## Finding the right biaxial strain in the (001) plane for a chosen volume per atom in YIn2N3 (Immm)

We want the biaxial strain in the (001) plane at which YIn2N3 (Immm) has a volume per atom of 13.479 Å³, to within 0.020 Å³, and we find it with PBE calculations in VASP 6.6.1. Results can be obtained for -0.8, 0, +0.8 and +1.6 % and nothing in between.

To begin with, a run at 0 % gives 13.643 Å³.

Physics gives a clear hint here, since stretching a crystal usually gives it more volume. As the value so far is too high, the next step is -0.8 %, which yields 13.488 Å³. This meets the target of 13.479 Å³ within the tolerance, so no further runs are needed. In all, the search took two runs.